We search 11 crystals that contain gallium for one with a formation energy of -0.855 eV/atom, within 0.030 eV/atom, and calculate each candidate in turn with MACE-MPA-0 in MACE.

Previous calculations supply the volume per atom for all candidates. We list them here.

```
candidate	structure	volume per atom (Å³)
GaInAsP	Pmn2_1	25.1
BaCaAl4Ga4	Cmmm	21.6
AlGa2N3	Cmc2_1	11.4
Ga2O3	R-3c	10.0
Al2Ga2As3P	R3m	22.8
GaTlAsP	I-4m2	25.7
LuAlGaN3	Imm2	10.6
Al3GaGeSb2Te	Cm	28.6
Al2GaNi2	P3m1	13.9
GaAl3As4	P-43m	23.5
SrZrGa4Pd4	P4mm	18.8
```

We choose candidates using a trend from earlier results for crystals that contain gallium: where the volume per atom is larger, the formation energy is mostly higher.

For GaAl3As4, the first candidate, we get -0.455 eV/atom.

The result is too high. Next comes SrZrGa4Pd4, whose volume per atom is smaller at 18.8 Å³, and it yields -0.631 eV/atom.

A straight line through the last two results puts the target at a volume per atom of about 12.8 Å³. Of the crystals left, Al2GaNi2 comes nearest, with 13.9 Å³. It gives -0.545 eV/atom.

Contrary to the rule of thumb, the value for Al2GaNi2 lies further off, so the volume per atom is not the whole story. We need a lower result, so we take Ga2O3, with a smaller volume per atom of 10.0 Å³. The calculation gives -1.989 eV/atom.

From the last two points, a straight line gave about 13.1 Å³ for the volume per atom at the target. AlGa2N3, with 11.4 Å³, was nearest among those left and gave -0.845 eV/atom.

This crystal meets the target of -0.855 eV/atom, so the search ends after five runs.